**Setting the biaxial strain in its plane so that PbSe (single layer) has the required mean nearest-neighbour distance**

Find the biaxial strain in its plane that brings the mean nearest-neighbour distance of PbSe (single layer) to 2.847 Å within 0.002 Å. Calculations use optB88-vdW in SIESTA. The available settings are -1.2, 0, +1.2 and +2.4 %. Runs cannot be performed anywhere else.

Run 1 at 0 %: 2.872 Å.

Since the result exceeds the target and one run gives no direction, we next try +1.2 % and obtain 2.859 Å.

Linearly, the target would lie at about +2.3 %. The closest setting available is +2.4 %. It gives 2.848 Å.

Result: +2.4 % gives 2.848 Å, which meets the target. Three runs were needed in all.